## The biaxial strain in the (0001) plane required for a chosen strain normal to the plane in CeH3C3O6 (R3m)

Our task is to locate the biaxial strain in the (0001) plane that brings the strain normal to the plane of CeH3C3O6 (R3m) to 1.24 %, within 0.20 %, by means of PBEsol calculations in VASP. Only the settings -2, -1, +1 and +2 % may be used for runs. Intermediate values are not accessible.

The calculation at +1 %, our starting point, gives -0.87 %.
Because a crystal that is stretched in a plane usually gets thinner across it, a result that is too low tells us on which side of the current setting to look. The next run uses -2 % and yields 1.83 %.
A straight line through the last two runs reaches the target at about -1.3 %. The nearest available setting is -1 %, which gives 0.88 %.
We conclude that the target of 1.24 % cannot be met with the available settings. It falls between the results for -2 % and -1 %, neighbours in the list, and both miss the tolerance. The closest result, 0.88 %, belongs to -1 %. A linear fit between the two points reaches the target at about -1.4 %.

For reference, the table below lists every run described above, in the order in which it was made.

\begin{tabular}{lr}
\hline
strain (\%) & normal strain (\%) \\
\hline
1 & -0.87 \\
-2 & 1.83 \\
-1 & 0.88 \\
\hline
\end{tabular}